At which biaxial strain in the (001) plane does the density of Ba2ZrTiO6 (P4/mmm) reach 6.35 g/cm³, to within 0.02 g/cm³? Calculations with rigid-ion Morse in LAMMPS 22 Jul 2025 can answer that. Not every setting is open to calculation. Runs can be carried out at -4.5, -3, -1.5 and 0 % only.

To begin with, a calculation at 0 % yields 6.11 g/cm³. It is well established that stretching a crystal usually lowers its density. Given that the current value is too low, -3 % is the natural next choice, and it yields 6.35 g/cm³. This lands close enough to the target of 6.35 g/cm³, and the search stops there.